Question: at what biaxial strain in the (111) plane is the mean nearest-neighbour distance of RuSi (P2_13) equal to 2.4079 Å, within 0.0006 Å? Method: MACE-MPA-0 calculations with MACE 0.3.16. Only the settings -0.75, 0, +0.75 and +1.5 % are available for runs.

At +1.5 %, the first result is 2.3990 Å. The first result, taken at an end of the range, was too low. That leaves settings on one side only, so we go on with +0.75 %, which yields 2.4042 Å. A straight line through the last two runs reaches the target at about +0.22 %. The nearest available setting is 0 %, which gives 2.4079 Å. The result is within the tolerance, so no more runs are needed. The search took three runs.